The question addressed here is which biaxial strain in the (001) plane gives Si (diamond) a band gap of 0.533 eV, with a tolerance of 0.020 eV. The answer is obtained from PBE calculations in CP2K. Runs can be carried out at -3.6, -2.4, -1.2 and 0 % only.

Starting at 0 %, the value obtained is 0.683 eV. With the first run placed at the limit of the range and its value above the target, the choice of direction is fixed. The workflow proceeds to -2.4 %, for which the result is 0.389 eV.

Fitting a straight line to the two most recent runs gives an estimate of about -1.2 %. The nearest setting that can be used is -1.2 %, where the result is 0.538 eV. This result is within the tolerance, and the search ends after three runs.